**Finding the biaxial strain in its plane that gives ZrS2 (single layer) the mean nearest-neighbour distance I want**

Which biaxial strain in its plane brings the mean nearest-neighbour distance of ZrS2 (single layer) to 2.5566 Å, within 0.0020 Å, can be answered with PBE calculations in GPAW, and that is what was done here. Runs are only possible at -2, -1, 0, +1 and +2 %, so the answer has to come from one of those settings.

The search begins at 0 %, which gives 2.5708 Å. At this point the result is too high. We know that stretching a crystal usually moves its atoms apart, so the search moves to -1 %, and that run gives 2.5631 Å. A linear estimate from the last two results points to roughly -1.8 %. Running at -2 %, the nearest setting to that, gives 2.5555 Å. That meets the target within the tolerance, so we can stop here.